## Selecting from crystals that contain gallium by elastic constant C11

We look for a crystal with an elastic constant C11 of 142.5 GPa within 9.0 GPa among 13 crystals that contain gallium. Each candidate gets its own SevenNet-l3i5+D3(BJ) calculation in SevenNet 0.13.0.

The table below lists the formation energy for each candidate, taken from earlier calculations.

| candidate | formation energy (eV/atom) |
|---|---|
| GaIn5Se5S (P3m1) | -0.505 |
| AlGaIn2O6 (P-6m2) | -2.073 |
| Al4GaAs4P (I-4) | -0.449 |
| Al2GaInN4 (P-42m) | -0.873 |
| ScGa2InO6 (R3) | -2.243 |
| Ga3In2SbAs4 (R3m) | -0.175 |
| Ga2AsP (P-4m2) | -0.362 |
| AlGaIn2S6 (R3) | -0.760 |
| GaInS3 (R3c) | -0.632 |
| Ga4Se3S (P3m1) | -0.596 |
| BaGaBH2O3 (P6_3/m) | -1.738 |
| ScGaCu2O4 (P-3m1) | -1.844 |
| AlGaO3 (R32) | -2.500 |

For crystals that contain gallium, earlier results link a higher formation energy mostly to a lower elastic constant C11. We pick candidates with this in mind.

The first candidate is ScGa2InO6, and its elastic constant C11 comes out as 303.1 GPa.

Too high, so we turn to a higher formation energy and pick Al2GaInN4 (-0.873 eV/atom). The result is 238.1 GPa.

We need a higher formation energy and take Ga2AsP, with -0.362 eV/atom. It returns 125.3 GPa.

A linear estimate from the last two results suggests a formation energy of roughly -0.440 eV/atom. The closest remaining candidate is Al4GaAs4P (-0.449 eV/atom), which yields 111.8 GPa.

Al4GaAs4P goes against the rule of thumb and moves away from the target. The formation energy alone does not decide, and we go on. We need a lower formation energy and take GaInS3, with -0.632 eV/atom. It returns 116.8 GPa.

The result falls short of the target. Next comes AlGaIn2S6, whose formation energy is lower at -0.760 eV/atom, and it yields 138.4 GPa.

The result satisfies the target 142.5 GPa, so the search ends here. It takes six runs.